Search among crystals that contain antimony for a crystal with a given effective electron mass

To find an effective electron mass of 0.058 mₑ within 0.010 mₑ among 9 crystals that contain antimony, candidates are calculated one at a time with WC in GPAW. Structural relaxation was carried out beforehand with PBEsol.

Values of minimum direct gap for all candidates, taken from earlier calculations, are as follows.

```
candidate   structure  minimum direct gap (eV)
Al2BSbP2         P3m1                    1.544
Al2InSb2As         Cm                    0.529
B4Sb2AsP        I-42m                    0.819
Al2GaSb3         P3m1                    0.485
Al2GaSb2As         Cm                    0.858
Ba2InSbTe5     Cmc2_1                    0.791
Ba2InSbS5      Cmc2_1                    1.659
Fe2SbAsS2         P-1                    0.707
Al2GaSbP2       I-4m2                    1.011
```

Among crystals that contain antimony, a larger minimum direct gap has mostly gone with a larger effective electron mass in earlier results. The choice is guided by this.

Al2GaSb3 comes first and gives 0.047 mₑ. Being too low, the result calls for a larger minimum direct gap. Al2InSb2As, with 0.529 eV, gives 0.059 mₑ. This is the crystal sought, and the search ends.